Here the search runs over 8 crystals that contain gallium: the aim is an effective electron mass of 1.840 mₑ, within 0.006 mₑ, and each candidate is calculated on its own with PBE in VASP. Before any of these values were calculated, the structures were relaxed using LDA.

The minimum direct gap of every candidate is known from earlier calculations and is listed here.

```
candidate             minimum direct gap (eV)
AlGaSbAs (P3m1)                          0.41
Ga2AsP (P3m1)                            0.77
Ba2GaInO4F2 (I4/mmm)                     1.58
Ga2BP3 (Cc)                              1.49
BeGaAgS3 (P-1)                           2.15
Al4GaInN6 (P3m1)                         1.56
Sc3GaO6 (R3)                             4.56
ScGaInN3 (C2/m)                          1.88
```

The choice is guided by what earlier results show for crystals that contain gallium: those with a larger minimum direct gap mostly also have a larger effective electron mass. First up is Ga2AsP: its effective electron mass comes out at 0.184 mₑ. Since the value is below the target, a crystal with a larger minimum direct gap comes next. Sc3GaO6, whose minimum direct gap is 4.56 eV, yields 1.844 mₑ. That settles it: this is the crystal that meets the target of 1.840 mₑ.